We're looking among 14 crystals of space group Pm-3m that contain silicon for one with a lattice parameter a of 5.46 Å, give or take 0.06 Å. Each candidate is calculated with r2SCAN in the unnamed code, one after the other.

For each candidate the mean atomic mass is already available, as listed below.

```
candidate,mean atomic mass (u)
NbSi3N4,29.15
Ca3SiN,32.47
Pd3PtSi8,61.59
Ni3PdSi8,42.26
CoPd3Si8,50.24
Ca3SiO,32.86
Pd3RuSi8,53.75
TiPd3Si8,49.32
NiRu3Si8,48.88
Si4GeSn3,67.64
Ni3RuSi8,41.82
Si4Ge3Sn,56.12
SiB6,13.28
NiPd3Si8,50.22
```

Among crystals of space group Pm-3m that contain silicon, a higher mean atomic mass has mostly gone with a larger lattice parameter a in earlier results, so we can use the mean atomic mass as a guide.

The first candidate is Ca3SiO, which gives 4.70 Å.

Too low. We go to a higher mean atomic mass and take CoPd3Si8, whose mean atomic mass is 50.24 u. That gives 5.63 Å.

A straight line through the last two results puts the target at a mean atomic mass of about 47.06 u. Of the crystals left, NiRu3Si8 comes nearest with 48.88 u, and it gives 5.56 Å.

We're over the target, so the next candidate should have a lower mean atomic mass. Ni3PdSi8 has 42.26 u, and it comes out at 5.49 Å.

So this crystal is the match, and the search ends after four runs.